Locating the biaxial strain in the (001) plane at which BaSrTi2O6 (Fm-3m) attains a given volume per atom

The biaxial strain in the (001) plane at which the volume per atom of BaSrTi2O6 (Fm-3m) attains 11.97 Å³, within 0.04 Å³, was located by means of PBE calculations in Quantum ESPRESSO 7.5. Runs are available at -4.5, -3, -1.5 and 0 % and at no other settings.

The first run was performed at 0 % and gave 12.65 Å³. The next setting, -1.5 %, was selected on physical grounds: the value so far was too high, and stretching a crystal usually gives it more volume. This run gave 12.41 Å³. A linear estimate based on the last two runs places the target near -4.2 %. We therefore calculated at -4.5 %, the closest available setting, and obtained 11.95 Å³. The result is within the tolerance, and no further runs were needed. In total the search took three runs.

The runs set out above are listed again below, in the order in which they were completed.

| strain (%) | volume per atom (Å³) |
|---|---|
| 0 | 12.65 |
| -1.5 | 12.41 |
| -4.5 | 11.95 |